**Finding the biaxial strain in the (10-10) plane that gives GaN (wurtzite) a chosen phonon-limited electron mobility at 300 K normal to the strained plane**

In this example we want to find the biaxial strain in the (10-10) plane at which the phonon-limited electron mobility at 300 K normal to the strained plane of GaN (wurtzite) comes to 1800 cm²/(V s), within 7 cm²/(V s). We answer this with calculations using r2SCAN in VASP 6.6.1. The mobility also draws on other calculations: HSE06 bands from VASP, and GGA electron–phonon couplings from Quantum ESPRESSO. Only -2, -1, 0, +1 and +2 % are available as settings for the runs, and any answer must be chosen from among them.

At -2 %, the starting point of the search, the result is 1713 cm²/(V s). Since the first run sat at the edge of the available settings and its value was too low, all remaining candidates lie on one side. Of these, 0 % comes next, and it gives 1802 cm²/(V s). That result is close enough to the target, 1800 cm²/(V s), and the search ends after two runs.